We seek the biaxial strain in the (100) plane at which In4As3P (Cmm2) has a mean nearest-neighbour distance of 2.652 Å, to within 0.002 Å. The answer comes from PBE calculations run in the unnamed plane-wave code. No settings other than 0, +1.2, +2.4 and +3.6 % can be run.

A first run at +1.2 % gives 2.642 Å. So far the value is too low. The relevant fact is that stretching a crystal usually moves its atoms apart. Accordingly, +2.4 % is tried next. Its result is 2.653 Å. The target of 2.652 Å is thus met within the tolerance. The search ends after two runs. An interpolation between the runs places the exact value of 2.652 Å near +2.29 %.